### Setting the biaxial strain in the (001) plane to obtain a target density for Si4GeSn3 (Cmm2)

In this exercise we ask at which biaxial strain in the (001) plane the density of Si4GeSn3 (Cmm2) reaches 4.410 g/cm³, within 0.005 g/cm³. We answer the question with PET-OMAD-S calculations in UPET. The set of possible settings is fixed: runs can be made at -0.8, 0, +0.8 and +1.6 %, but not at any other value.

A first run at 0 % gives a value of 4.446 g/cm³. Since the value is too high and stretching a crystal usually lowers its density, there is no need to test settings on the other side. The next run, at +0.8 %, produces 4.412 g/cm³. This result is within the tolerance, which completes the search.